The density of MoP (WC type) as a function of the pressure

Using VASP 6.6.1 with PBE, runs at several settings were made to find the pressure at which the density of MoP (WC type) is 7.56 g/cm³, within 0.02 g/cm³. Only the settings 0, 2.5, 5 and 10 GPa were available for the runs.

At 0 GPa, the first calculation gives 7.25 g/cm³. It is known that pressure raises the density. As the current value was too low, this pointed towards 5 GPa, and that run returned 7.41 g/cm³. Drawing a straight line through the last two results, the target would be reached at about 9.7 GPa. The closest setting available is 10 GPa, and it gives 7.56 g/cm³. As this falls within the allowed deviation from 7.56 g/cm³, the search stopped here, having taken three runs in total.